Among 11 crystals that contain indium, the task is to find one with a Young's modulus of 147 GPa, within 4 GPa. Candidates were run with PET-OMat-S in UPET, one by one. Earlier calculations give the following values of formation energy for the candidates.

| candidate | structure | formation energy (eV/atom) |
|---|---|---|
| In2NiAgAu | P3m1 | -0.068 |
| Y6ScInN8 | C2/m | -1.536 |
| ScGaInN3 | Imm2 | -0.666 |
| Al2InAs2P | I-4m2 | -0.416 |
| Ga2In2Sb3As | Pmm2 | -0.137 |
| AlIn5P6 | P3m1 | -0.282 |
| LiY2ZnIn2 | P-6m2 | -0.408 |
| In4As2PN | R3m | -0.017 |
| GaIn2SbAs2 | Cm | -0.193 |
| In3Ni2Au | Cmmm | -0.182 |
| ScIn3Pt2 | R3m | -0.659 |

Earlier results for crystals that contain indium show that those with a higher formation energy mostly have a lower Young's modulus. This guides the choice of the next candidate.

1. The search begins with In2NiAgAu, which gives 53 GPa.
2. That is too low, so a crystal with a lower formation energy comes next: ScIn3Pt2, with a formation energy of -0.659 eV/atom. It gives 65 GPa.
3. Since the value is too low, the next candidate should have a lower formation energy. That is Y6ScInN8, at -1.536 eV/atom, and it yields 259 GPa.
4. That is too high, so a crystal with a higher formation energy comes next: ScGaInN3, with a formation energy of -0.666 eV/atom. It gives 145 GPa.

The search is finished: this is the crystal that was sought, found after four runs.